Goal: a minimum direct gap of 1.268 eV, within 0.050 eV, among 10 crystals that contain selenium. Candidates are run singly with r2SCANh in VASP. Crystal structures were relaxed beforehand with r2SCAN+D3(BJ).

Known mean atomic mass for all candidates is listed below.

```
candidate   structure  mean atomic mass (u)
P8TeSe11           P1                  62.2
ZrHf2Se3S3       P3m1                  86.8
PtSn2Se2S4       C2/m                  79.9
InSe              R3m                  96.9
P8Se11S            P1                  57.4
P8Se11O            P1                  56.6
As2Se3           Pnma                  77.4
InSe            P-6m2                  96.9
HfSn2Se2S4       C2/m                  78.0
H3Se2C4NO         P-1                  21.7
```

Among crystals that contain selenium, a higher mean atomic mass has mostly gone with a smaller minimum direct gap in earlier results. The search uses this to choose candidates.

Starting with H3Se2C4NO, the calculated minimum direct gap is 1.335 eV.

The result is above target. Next is P8Se11O, with a higher mean atomic mass of 56.6 u, giving 2.648 eV.

The result for P8Se11O moved away from the target, against the rule of thumb. Mean atomic mass is not the only factor. InSe (P-6m2) follows, chosen for its higher mean atomic mass of 96.9 u. Result: 1.294 eV.

The target is met within the tolerance, and this crystal ends the search.